# Pressure as a handle on the density of Sr3BiAs (Pm-3m)

At which pressure does the density of Sr3BiAs (Pm-3m) reach 5.018 g/cm³, to within 0.030 g/cm³? We answer this with PET-OMat-S+D3(BJ) calculations in UPET. Keep in mind that runs can be done only at 0, 1.5, 3 and 4.5 GPa.

Starting at 1.5 GPa, we get 4.844 g/cm³. The current result is too low. We know that pressure raises the density, so we move to 3 GPa, and the value there is 5.034 g/cm³. This is within the tolerance, so the search ends here. Between the runs, exactly 5.018 g/cm³ is reached at about 2.87 GPa, by interpolation.